The question is which of 12 crystals that contain antimony has a formation energy of -0.7106 eV/atom, within 0.0300 eV/atom. The formation energy is calculated with AM05 in SIESTA, one candidate at a time.

The mean atomic mass of each candidate, known in advance, is listed here.

| candidate | structure | mean atomic mass (u) |
|---|---|---|
| TiRuSb | half-Heusler | 90.23 |
| SrCaCd4Sb4 | C2/m | 106.44 |
| AuSbAsCl | R3m | 107.28 |
| Al2In6Sb5As3 | C2 | 98.53 |
| AlIn2SbAs2 | Imm2 | 88.04 |
| AlGa2Sb3 | Cm | 88.62 |
| Li2BiSbO6 | R3 | 44.06 |
| Li3SbS4 | I-43m | 33.85 |
| SbTe3 | R3m | 126.14 |
| CsK2Sb | Heusler | 83.22 |
| Au3SnSb2 | Cmmm | 158.86 |
| GaIn2Sb3 | P3m1 | 110.77 |

What helps in picking candidates is that, for crystals that contain antimony, earlier results mostly pair a higher mean atomic mass with a higher formation energy. The calculation for Al2In6Sb5As3, the first candidate, gives -0.1485 eV/atom. Too high. A lower mean atomic mass should help, so Li3SbS4 is next, with a mean atomic mass of 33.85 u, and it gives -0.7192 eV/atom. So this crystal is the one, found after two runs.